# Search over the shear strain between [0001] and [1-100] for a desired mean nearest-neighbour distance of Fe2RuBiO6 (R3)

This search looks for the shear strain between [0001] and [1-100] that brings the mean nearest-neighbour distance of Fe2RuBiO6 (R3) to 1.9900 Å, with a tolerance of 0.0005 Å, using PBE calculations run in VASP. The calculations are restricted to the following settings: 0, +1.8, +3.6 and +5.4 %.

A first calculation at 0 % gives a value of 1.9967 Å. Since the value from the first run is too high and that run already used the end of the range, every remaining candidate lies on one side. The next candidate, +1.8 %, gives 1.9914 Å. The change was in the right direction but too small, so we go on to +3.6 % and obtain 1.9901 Å. Since this matches the target of 1.9900 Å within the tolerance, no further runs are needed.